Calculations with LDA in FLEUR were used to determine the biaxial strain in the (0001) plane at which the minimum direct gap of MoSe2 (R3m) reaches 1.642 eV, within 0.010 eV. The geometries were taken from an earlier relaxation with PBE+D3(BJ). No settings other than -1, 0, +1 and +2 % were considered in the calculations.

A first run is made at 0 %. It gives 1.539 eV.

The result lies below the target. To find the direction, a second run is performed at −1 %, which yields 1.641 eV.

The deviation from the target is within the tolerance. The search was therefore closed.